At which pressure does the volume per atom of RbLiMgF4 (P4/mmm) come to 12.840 Å³, within a tolerance of 0.100 Å³? Calculations with PBEsol, carried out in Quantum ESPRESSO 7.5, are used to answer this. Runs were possible at 0, 2, 4 and 8 GPa only, and the discussion below is confined to these settings.

As a starting point, the calculation at 0 GPa gives 14.901 Å³. At 2 GPa, the calculation gives 14.172 Å³. This setting was selected because the preceding value was too high and because pressure lowers the volume per atom. A linear estimate based on the last two runs places the target near 5.7 GPa. The closest setting that can be used is 4 GPa, and there the result is 13.615 Å³. From the last two runs, a linear estimate gives about 6.8 GPa. Of the available settings, 8 GPa lies closest, and it yields 12.789 Å³. The deviation from the target is within the tolerance. The search is accordingly complete after four runs.